This section determines which biaxial strain in the (001) plane brings the in-plane stress of GaIn3As2P2 (Cm) to 0.990 GPa within 0.200 GPa, using PET-MAD-S 1.6 in UPET 0.3.1. Calculations are available only at -2, -1, +1 and +2 %.

The search starts at +2 %, where the result is 2.060 GPa.

So far the value is too high. It is known that more stretching needs more tensile stress. The next run accordingly used +1 % and obtained 1.092 GPa.

The value falls within the tolerance, which ends the search after two runs.